Strain normal to the plane of GePb5O8 (P-1) as a function of biaxial strain in the (001) plane

The task is to find the biaxial strain in the (001) plane at which the strain normal to the plane of GePb5O8 (P-1) reaches 2.234 %, within 0.200 %. rev-vdW-DF2 calculations in VASP provide the answer. The available runs cover -2, -1, +1 and +2 % and no settings in between.

At -1 %, the first run yields 1.134 %. The current result is too low, and a crystal that is stretched in a plane usually gets thinner across it. The search therefore tries -2 % next and obtains 2.222 %. This lies within the tolerance around the target of 2.234 %, so the search stops after two runs.